## Among crystals of space group Fmmm, a crystal with the wanted volume per atom

We search 12 crystals of space group Fmmm for a volume per atom of 20.1 Å³, within 0.7 Å³, and calculate the volume per atom for one candidate at a time with PBE in VASP 6.6.1. The table below lists the known mean atomic mass of each candidate.

<table>
<tr><th>candidate</th><th>mean atomic mass (u)</th></tr>
<tr><td>VMo4</td><td>86.95</td></tr>
<tr><td>Zr2Mo</td><td>92.80</td></tr>
<tr><td>Ca2Ga3Co</td><td>58.04</td></tr>
<tr><td>SiSn</td><td>73.40</td></tr>
<tr><td>BaCo2CO</td><td>56.64</td></tr>
<tr><td>CsSnPbBr5</td><td>107.29</td></tr>
<tr><td>TiTa3Si4</td><td>87.88</td></tr>
<tr><td>La2ErMn8C6</td><td>56.27</td></tr>
<tr><td>Ca2Co2Rh3B4</td><td>50.00</td></tr>
<tr><td>Er2Mn2Rh3C4</td><td>72.83</td></tr>
<tr><td>Sr5Ni4Rh10B10</td><td>62.42</td></tr>
<tr><td>Ca2Cr2Rh3C4</td><td>49.17</td></tr>
</table>

Among crystals of space group Fmmm, a higher mean atomic mass mostly goes with a larger volume per atom, according to earlier results. This guides which candidate I pick next. For the first candidate, La2ErMn8C6, we obtain 11.6 Å³. The value falls short of the target. We therefore try Er2Mn2Rh3C4, which has a higher mean atomic mass of 72.83 u, and obtain 12.1 Å³. This is below the target, so we pick a crystal with a higher mean atomic mass next: Zr2Mo, with a mean atomic mass of 92.80 u. It gives 20.4 Å³. The search stops here, after three runs, because this crystal meets the target closely enough.